It was to be determined at which biaxial strain in the (010) plane the density of PtMo (Pmma) comes to 15.903 g/cm³ within 0.020 g/cm³. Calculations were performed with MACE 0.3.16 at the MACE-MPA-0 level. Only the settings 0, +0.75, +1.5 and +2.25 % can be used for the runs.

Initially, +1.5 % was used, and 15.577 g/cm³ was obtained. So far the result is too low. It is known that stretching a crystal usually lowers its density. Accordingly, +0.75 % is chosen as the next setting, and 15.737 g/cm³ is obtained. According to a straight line through the last two runs, the target lies at about -0.03 %. The closest setting available, 0 %, gave 15.893 g/cm³. The target of 15.903 g/cm³ is thus met within the tolerance, and the search is ended after three runs.